### Crystals that contain cobalt with a given formation energy

The formation energy of 13 crystals that contain cobalt is calculated one by one with LDA in the unnamed plane-wave code until one comes to -0.521 eV/atom within 0.030 eV/atom. Earlier calculations give the mean nearest-neighbour distance of each candidate, listed below.

| candidate | mean nearest-neighbour distance (Å) |
|---|---|
| Co2RuSi6 (P-3m1) | 2.271 |
| SrCoO2 (P3_121) | 1.978 |
| Al6CoCuMo (I4mm) | 2.438 |
| Nb3Co7Mo3 (R3m) | 2.443 |
| CoNiPt4 (P4/nmm) | 2.572 |
| Co4PtRuSi6 (I-42m) | 2.293 |
| In2CoCu (P4/mmm) | 2.666 |
| Cr3Co3Ir2 (P-6m2) | 2.458 |
| Co2Ni2Pd (I4mm) | 2.428 |
| CoPdSiGe (Pm) | 2.312 |
| Mn4Co3Pt (P4/mmm) | 2.440 |
| Ti2CoCu (P2_1/m) | 2.396 |
| Hf4Co7Ge6 (Im-3m) | 2.458 |

Among crystals that contain cobalt, a larger mean nearest-neighbour distance has mostly gone with a higher formation energy in earlier results. The choice of the next candidate relies on this, within crystals that contain cobalt only.

CoNiPt4 comes first and gives -0.070 eV/atom. Too high: the search moves to a smaller mean nearest-neighbour distance, choosing Al6CoCuMo (2.438 Å). The result is -0.075 eV/atom. Above target, so a smaller mean nearest-neighbour distance is needed. CoPdSiGe, at 2.312 Å, gives -0.549 eV/atom. The result for CoPdSiGe, -0.549 eV/atom, meets the target.